**Searching crystals that contain bromine for a chosen band gap**

The goal here is to find, among 10 crystals that contain bromine, a crystal with a band gap of 2.360 eV, within 0.200 eV. Each candidate is calculated separately with r2SCAN in VASP.

From earlier calculations, the candidates have the following values of formation energy.

```
candidate     structure  formation energy (eV/atom)
Li4IBr3           Pm-3m                     −1.7383
CsBr          rock salt                     −2.1151
Mg4IBr7              Cm                     −1.7158
Li6VBr7Cl          I4mm                     −1.7897
K2PtI3Br           Amm2                     −1.2325
Cs2SnI4BrCl        I4mm                     −1.3672
TlPbBr3            R-3c                     −1.1200
Cs2LiLaBr6        Fm-3m                     −2.2340
NaHgBr2            R-3m                     −0.9946
Cs2SnPbBrCl5       I4mm                     −1.6599
```

The choice of candidate is guided by earlier results for crystals that contain bromine, in which a higher formation energy mostly came with a smaller band gap.

A first calculation for Cs2SnPbBrCl5 gives 1.567 eV.

The value lies below the target. We therefore choose a crystal with a lower formation energy, namely Li6VBr7Cl (−1.7897 eV/atom), which gives 2.400 eV.

Since this is close enough to 2.360 eV, we have found the crystal and stop here after two runs.